**Locating the strain along [010] under uniaxial stress that gives W4Mo3 (Fmm2) a chosen volume per atom**

This brief seeks the strain along [010] under uniaxial stress that brings the volume per atom of W4Mo3 (Fmm2) to 15.708 Å³ within 0.010 Å³, using rSCAN in VASP 6.6.1. The available settings are limited to -2, -1, 0, +1 and +2 %.

The search starts at 0 %, which gives 15.840 Å³. Because stretching a crystal usually gives it more volume, a value that is too high points towards -2 %. That setting yields 15.713 Å³. The result is close enough to the target, and no further runs are needed.